The question addressed is which of 13 crystals of space group Fm-3m has a mean nearest-neighbour distance of 3.0676 Å, within 0.0400 Å. The mean nearest-neighbour distance is calculated one candidate at a time with PET-OMat-S in UPET.

The following table gives the mean atomic mass, already known, for each candidate.

| candidate | mean atomic mass (u) |
|---|---|
| Ca6SiBiN2 | 51 |
| GaSn3 | 106 |
| AlOs3 | 149 |
| Rb2WI6 | 124 |
| Mn8N | 50 |
| La2FeCoO6 | 49 |
| AlAg7 | 98 |
| CsK2GaCl6 | 49 |
| Sc6Cr2CN | 40 |
| SrEuTi2O6 | 43 |
| CdAu3 | 176 |
| Co7Ni | 59 |
| Sr2MnCoO6 | 39 |

The selection is guided by a trend seen in earlier results for crystals of space group Fm-3m: where the mean atomic mass is higher, the mean nearest-neighbour distance is mostly larger as well.

1. A first calculation was made for Ca6SiBiN2, giving 2.6311 Å.
2. The value is too low. The search moves to a higher mean atomic mass. For AlAg7, with 98 u, the result is 2.9131 Å.
3. A linear estimate from the last two results places the target near a mean atomic mass of 124 u. The closest remaining candidate is Rb2WI6, at 124 u, for which 3.0700 Å was obtained.

With this result, the crystal sought is identified, and the search is stopped.